Which of 12 crystals that contain tin has a transverse speed of sound of 5.74 km/s, within 0.10 km/s? To find out, we calculate the transverse speed of sound with MACE-MPA-0 in MACE 0.3.16, one candidate at a time. The table below gives the known mean atomic mass of each candidate.

```
candidate,structure,mean atomic mass (u)
InAuPd2Sn,P3m1,129
InCuSnBi,P3m1,127
Ge4Sn,R3m,82
Ge2SnN4,I-42d,46
CaLi4ZnSn2,R-3m,46
SrLiSn,P6_3/mmc,71
Cd4SiSnO8,P2/m,52
Mn2CdFe4Sn,R-3m,71
Mg3Al2SnO8,Cm,27
Si3Ge5Sn2C10,C2,40
LiTiSnBiO6,R3,48
Si4SnC5,Imm2,29
```

A useful guide here comes from earlier results for crystals that contain tin. In these, a higher mean atomic mass is mostly found together with a lower transverse speed of sound, and we chose candidates accordingly.

We start with Ge2SnN4. Its transverse speed of sound is 3.35 km/s. This is too low, so we next take a crystal with a lower mean atomic mass: Si4SnC5, whose mean atomic mass is 29 u. It gives 5.68 km/s. This crystal fulfils the target of 5.74 km/s. It is the one we were looking for, found after two runs.